**Si3GeO8 (C2/m): choosing the biaxial strain in the (100) plane to obtain a given density**

We seek the biaxial strain in the (100) plane at which Si3GeO8 (C2/m) attains a density of 4.631 g/cm³, within 0.005 g/cm³, using rigid-ion Morse calculations in LAMMPS 22 Jul 2025. Calculations are, however, available only at -1, -0.5, 0, +0.5 and +1 %, so the answer must be drawn from these settings alone.

The calculation at 0 % returns 4.578 g/cm³.

It is known that stretching a crystal usually lowers its density. As the result obtained so far is too low, the search moves accordingly to -1 %, where the value is 4.632 g/cm³.

The target of 4.631 g/cm³ is thereby met to within the tolerance, and the search stops here.